The aim is to find the biaxial strain in the (001) plane at which the density of BiIO (P4/nmm) reaches 8.07 g/cm³, within 0.01 g/cm³. This is determined by calculations with PBE+D3(BJ) in VASP 6.6.1. No settings other than -0.8, 0, +0.8 and +1.6 % are accessible in the calculations.

The first run, at 0 %, gave 8.00 g/cm³. It is known that stretching a crystal usually lowers its density. Because the current value is too low, −0.8 % was chosen next, and it yielded 8.07 g/cm³. This is within the tolerance of the target, and the search was ended after two runs.